Among 10 bismuth-doped crystals, we look for one with a change in volume per atom of 1.975 %, within 0.090 %. The change in volume per atom is calculated for one candidate at a time with r2SCAN+D3(BJ)-ATM in the unnamed code.

Previous calculations have established the distance to the site's neighbours of every candidate. These values are collected in the following table.

| candidate | crystal structure | defect | mean distance to neighbours (Å) |
|---|---|---|---|
| HfTe2 | CdI2 type | Bi-doped, −2% biaxial strain in the (0001) plane, cell of 27 atoms | 2.9775 |
| As2Te3 | R-3m | Bi-doped, cell of 35 atoms | 2.9424 |
| Ge2SnO6 | C2 | Bi-doped, cell of 36 atoms | 2.1085 |
| Cu2GeSe3 | Imm2 | Bi-doped, cell of 30 atoms | 2.6110 |
| GaS | R-3m | Bi-doped, cell of 52 atoms | 2.6304 |
| ZrHf2Se6 | C2/m | Bi-doped, cell of 54 atoms | 3.0244 |
| MgGeP2 | I-42d | Bi-doped, cell of 40 atoms | 2.7576 |
| SiGe5N8 | Pm | Bi-doped, cell of 28 atoms | 2.1268 |
| In2Ge2O7 | C2/m | Bi-doped, cell of 33 atoms | 2.0796 |
| ScTaO4 | P2/c | Bi-doped, cell of 24 atoms | 2.0960 |

In earlier results for bismuth-doped crystals, the distance to the site's neighbours and the change in volume per atom have mostly moved in opposite directions, so that a larger distance to the site's neighbours meant a smaller change in volume per atom. The search follows this trend.

The first candidate is Bi-doped As2Te3, whose change in volume per atom comes out at −1.009 %. The last result lies below the target, which calls for a smaller distance to the site's neighbours. The candidate Bi-doped ScTaO4, at 2.0960 Å, yields 1.965 %. That result lies within the tolerance, which makes this crystal the one being sought. The search ends after two runs.